In this exercise, the bulk modulus of 11 crystals that contain aluminium is calculated candidate by candidate with MACE-MPA-0+D3(BJ) in MACE 0.3.16, until one is found at 181 GPa within 6 GPa.

For each candidate, the mean nearest-neighbour distance has already been calculated. The table gives these values.

```
candidate,structure,mean nearest-neighbour distance (Å)
Al8Se7S,Cm,2.42
ScTaNbAlO8,Cm,1.91
Al2TeSe,P3m1,2.54
Y2AlGa2InN6,P1,1.99
Ce2AlGaO6,R-3,2.01
Al2Ga9InSe3S9,P31m,2.37
Al5GaN6,P31m,1.89
Al2PN,P3m1,2.03
Al2SeS,P3m1,2.38
Al2GaAs3,Imm2,2.45
Al5InAs2P4,P1,2.39
```

Earlier results for crystals that contain aluminium show that those with a larger mean nearest-neighbour distance mostly have a lower bulk modulus. This guides the choice of the next candidate. The search starts at Al2SeS, whose calculated bulk modulus is 28 GPa. As the result is too low, we proceed to Al5GaN6, whose mean nearest-neighbour distance of 1.89 Å is smaller. The calculation gives 180 GPa. The value is within the tolerance of the target, and this crystal is the one sought.